Here we search for one setting. What pressure brings the density of GePbO2 (Cm) to 7.366 g/cm³? We accept any result within 0.020 g/cm³. The runs use VASP with rev-vdW-DF2. We can only run the calculation at a fixed set of settings. These are 0, 0.5, 1 and 2 GPa.

We begin with a run at 0.5 GPa. It returns 7.534 g/cm³. Physics tells us that pressure raises the density. The value is too high, so we step to 0 GPa. The result is 7.368 g/cm³. That meets the tolerance. No further runs are needed.